This brief seeks the share of As replaced by Te that brings the lattice parameter c of Al6SbAs4P (C222) to 5.7299 Å within 0.0050 Å, using r2SCAN in VASP. Only the following settings can be calculated: 0, 6.25, 12.5 and 25 %.

The search starts at 25 %, which gives 5.8370 Å. An extreme setting was tried first and gave too high a value. The remaining options all lie on one side, so 6.25 % comes next: 5.7549 Å. A straight line through the last two runs reaches the target at about 0.5 %. The nearest available setting is 0 %, which gives 5.7276 Å. The result is close enough to the target, and no further runs are needed.